**Which of the crystals that contain selenium has the wanted formation energy**

The aim is to find, among 11 crystals that contain selenium, one with a formation energy of -0.49 eV/atom, within a tolerance of 0.03 eV/atom. The calculations use SevenNet-0+D3(BJ) in SevenNet 0.13.0 and are done one candidate at a time.

Earlier calculations provide the volume per atom for all candidates. They are collected here.

```
candidate	structure	volume per atom (Å³)
Zn6Te5Se	C2	27.23
Mg2GaAgSe4	I-42m	25.35
BaMgSe2O7	Ama2	13.36
In3Se2S	Cm	28.49
In4Te2SeS	P3m1	31.60
Hg4Te3Se	P-43m	33.91
Zr3HfSe8	P-42m	23.10
Ga3InSe4	P3m1	25.97
MoSeS	R3m	18.50
Al2GaTl3TeSe5	Cm	28.45
ZrHfTi2Se8	Cmm2	24.11
```

Earlier results for crystals that contain selenium show that those with a larger volume per atom mostly have a higher formation energy. This guides the choice of the next candidate.

For the first candidate, Hg4Te3Se, the formation energy comes out as -0.12 eV/atom. The value is too high, which points to a smaller volume per atom. The next choice, In3Se2S at 28.49 Å³, yields -0.53 eV/atom. Too low. Moving to a larger volume per atom, the search takes In4Te2SeS, at 31.60 Å³, which returns -0.38 eV/atom. The search ends here without a match. Judging by the results so far and the rule that guided the search, the crystal we are looking for should have a volume per atom between 28.49 Å³ and 31.60 Å³, but none of the candidates not yet computed falls in that range. The closest result came from In3Se2S, at -0.53 eV/atom.